**The thickness of a film with (110) faces at which InN (zinc blende) attains a given mean nearest-neighbour distance**

A search was made for the thickness of a film with (110) faces at which the mean nearest-neighbour distance of InN (zinc blende) equals 2.0694 Å to within 0.0040 Å, using PBE as implemented in VASP. Only the settings 3.6, 5.4, 7.1 and 8.9 Å can be examined, as the runs are restricted to these values.

The search begins at 7.1 Å, where the value is 2.1294 Å.

Since the value exceeds the target and one run gives no indication of direction, the next calculation is placed at 8.9 Å, yielding 2.1418 Å.

A step in the opposite direction, to 5.4 Å, yields 2.1121 Å.

Continuing in the same direction, the calculation at 3.6 Å gives 2.0712 Å.

This is close enough to the target of 2.0694 Å, and the search ended after four runs.

In the table below, the runs described above appear in the sequence in which they were performed.

| thickness (Å) | mean nearest-neighbour distance (Å) |
|---|---|
| 7.1 | 2.1294 |
| 8.9 | 2.1418 |
| 5.4 | 2.1121 |
| 3.6 | 2.0712 |